Finding the pressure at which Al2SiO5 (P-1) reaches a target effective hole mass

Which pressure gives Al2SiO5 (P-1) an effective hole mass of 2.37 mₑ? We accept results within 0.01 mₑ. The calculations use VASP with r2SCAN. The choice is limited to 0, 1.5, 3 and 4.5 GPa. A run at a setting in between is not possible.

We begin with 0 GPa and obtain 2.41 mₑ. The first run already sat at an end of the range and came out too high. So the search can only move in one direction. We try 1.5 GPa next. It gives 2.37 mₑ. That is within the tolerance, so the search stops here.